The question was at which share of Si replaced by Ga the lattice parameter a of Si5Ge2C3 (Cm) comes to 11.64 Å, within 0.01 Å. I answered it by calculations with PET-MAD-S 1.6 in UPET 0.3.1. Only the settings 0, 6.67, 10 and 20 % can be run, and no values in between.

The first run, at 0 %, gave 11.52 Å.

6.67 % was tried next, because the first run, made at the end of the range of settings, gave a value that was too low and left candidates on one side only. It gave 11.62 Å.

Since the last step helped but did not go far enough, I continued to 20 %, which gave 11.74 Å.

A linear estimate from the last two runs places the target at about 8.9 %. I ran the nearest available setting, 10 %, and obtained 11.64 Å.

The target is therefore reached at 10 %, where the value is 11.64 Å. This required four runs.

I have collected all of these runs in the following table, in chronological order.

| share replaced (%) | a (Å) |
|---|---|
| 0 | 11.52 |
| 6.67 | 11.62 |
| 20 | 11.74 |
| 10 | 11.64 |